### Finding the pressure that gives GaAs (zinc blende) a chosen density

I tried to determine the pressure at which GaAs (zinc blende) reaches a density of 5.50 g/cm³, allowing a deviation of 0.02 g/cm³. All runs were done with r2SCAN in GPAW 26.7.0. My calculations are limited to the settings 0, 2, 4 and 8 GPa.

For a starting point I chose 0 GPa. This gave 5.25 g/cm³. Because pressure raises the density, and my value was too low, I tried 2 GPa next and obtained 5.38 g/cm³.

I drew a straight line through my last two results, which crosses the target near 3.8 GPa. The nearest setting available was 4 GPa, giving 5.50 g/cm³. Since this lies within the tolerance, I took it as the final result and stopped.

The table below lists all of my runs in the order I made them.

| pressure (GPa) | density (g/cm³) |
|---|---|
| 0 | 5.25 |
| 2 | 5.38 |
| 4 | 5.50 |